The aim was to find the pressure that brings the band gap of ZnGeO3 (R-3) to 2.43 eV, within 0.01 eV. I calculated it with PBEsol in GPAW 26.7.0. My runs can be set up at 0, 1.5, 3 and 4.5 GPa and nowhere else.

My first run was at 0 GPa, and the result is 2.36 eV.

At the extreme setting used first, the result was too low. I therefore turned to the remaining side and ran 3 GPa, which gives 2.48 eV.

The linear estimate from the last two runs is about 1.8 GPa. I used 1.5 GPa, the nearest setting available, and it gives 2.42 eV.

This is within the tolerance, so I ended the search here.